### A wanted density for ZnCu2GeTe4 (I-42m): finding the right biaxial strain in the (100) plane

At which biaxial strain in the (100) plane does the density of ZnCu2GeTe4 (I-42m) come to 5.87 g/cm³, within 0.01 g/cm³? This is found out here by a series of calculations with r2SCAN, carried out in VASP. It should be kept in mind that runs are possible at -1, 0, +1 and +2 % and at no other settings.

At 0 %, the first run gives 5.92 g/cm³. The result obtained so far is too high. This can be corrected by using the fact that stretching a crystal usually lowers its density. On that basis +2 % is chosen, giving 5.82 g/cm³.

From the last two runs, a straight line gives about +1.0 % for the target. The closest available setting, +1 %, is chosen, and 5.87 g/cm³ is found. The required accuracy has been reached, and the search is finished with three runs.